**Tuning the mean nearest-neighbour distance of Fe2GeP (P-6m2) by pressure**

To find the pressure at which Fe2GeP (P-6m2) has a mean nearest-neighbour distance of 2.276 Å within 0.002 Å, runs at several settings are calculated with vdW-DF-C09 in SIESTA. Calculations are available only at 0, 2.5, 5, 7.5 and 10 GPa.

The calculation at 7.5 GPa, the first in the series, gives 2.270 Å.

So far the value is too low. It is known that pressure usually brings the atoms closer together, and this points to 2.5 GPa as the next setting. The calculation there gives 2.286 Å.

By a linear estimate from the last two runs, the target lies at about 5.6 GPa. The closest setting that can be used is 5 GPa, and it gives 2.276 Å.

This meets the target of 2.276 Å within the tolerance, which ends the search.